# Setting the uniaxial strain along z so that Li2Se (antifluorite) has the required minimum direct gap

The minimum direct gap of Li2Se (antifluorite) is to be brought to 3.27 eV, within 0.01 eV, by choosing the uniaxial strain along z. Each run is a PBEsol calculation in the unnamed code. Restrict the search to -3, -2.5, -1.5, -1, -0.5, 0, +0.5, +1, +1.5 and +2.5 %, since these are the only settings at which runs can be carried out.

We start at 0 % and obtain 3.36 eV.

Since the result exceeds the target and one run gives no direction, we next try −1.5 % and obtain 3.39 eV.

Since the last step went the wrong way, +1 %, on the opposite side, is tried next, giving 3.31 eV.

A straight line through the two latest results meets the target near +2.25 %, so the next run is at +2.5 %: 3.23 eV.

Linearly, the target would lie at about +1.75 %. The closest setting available is +1.5 %. It gives 3.28 eV.

That is close enough to the target, so we stop here.